What we set out to find was the biaxial strain in the (001) plane that brought the band gap of AlGa2BP4 (Pm) to 0.156 eV within 0.030 eV, using PBEsol calculations in Quantum ESPRESSO. Only the settings -4.5, -3, -1.5 and 0 % are admissible for the calculations.

The first run, at 0 %, gave 0.644 eV.

That first run, at the outermost setting, gave a value that was too high. Nothing lay past it, so we went the other way to -3 %, and the result was 0.152 eV.

That landed within the tolerance, which ended the search.

Interpolating between the runs, we found that exactly 0.156 eV would have been reached at about -2.98 %.